Which share of Sn replaced by Nb sets the mean nearest-neighbour distance of SnS2 (single layer) to a given value

Calculations with PBEsol in VASP were used to find the share of Sn replaced by Nb at which the mean nearest-neighbour distance of SnS2 (single layer) is 2.496 Å, within 0.006 Å. There are no runs outside 0, 25, 50, 75 and 100 %, so intermediate settings cannot be checked.

Starting at 0 % gives 2.569 Å. Too high at the extreme setting means the remaining settings are all on one side. The next run uses 25 % and returns 2.515 Å. The change was in the right direction but too small. A run at 75 % gives 2.473 Å. Fitting a line through the last two results puts the target near 48 %. I ran the nearest setting, 50 %: 2.485 Å. The target of 2.496 Å falls between the results for 25 % and 50 %, which are adjacent settings, and both miss it by more than the tolerance. Best available: 50 %, giving 2.485 Å. A straight line between the two reaches the target near 41 %.

All runs described above, in the order they were made:

| share replaced (%) | mean nearest-neighbour distance (Å) |
|---|---|
| 0 | 2.569 |
| 25 | 2.515 |
| 75 | 2.473 |
| 50 | 2.485 |